Exercise: setting the mean nearest-neighbour distance of AlRu (CsCl type) by changing the share of Ru replaced by Co

The goal is to find the share of Ru replaced by Co that brings the mean nearest-neighbour distance of AlRu (CsCl type) to 2.58 Å, with a tolerance of 0.01 Å. Each run is an AM05 calculation in Quantum ESPRESSO 7.5. In this exercise, calculations are limited to 0, 33.3, 66.7 and 100 %.

Starting at 66.7 %, we obtain 2.46 Å. We are below the target. To find out which direction helps, we run at 33.3 % as well, which gives 2.51 Å. The last step went the right way but not far enough, so we go on to 0 %. It gives 2.58 Å. This is within the tolerance, so the search ends here.